### The pressure at which Ni3PdGe4 (Pm) attains a given volume per atom

To determine the pressure at which Ni3PdGe4 (Pm) attains a volume per atom of 13.037 Å³, within 0.050 Å³, a series of PBEsol calculations was carried out in Quantum ESPRESSO. Calculations are available only at 0, 5, 10 and 15 GPa, so the search is confined to these settings.

The first calculation, at 15 GPa, gives 12.731 Å³. It is known that pressure lowers the volume per atom. As the result so far was too low, the search continued with 10 GPa, yielding 13.031 Å³. That result falls within the tolerance, which brought the search to an end.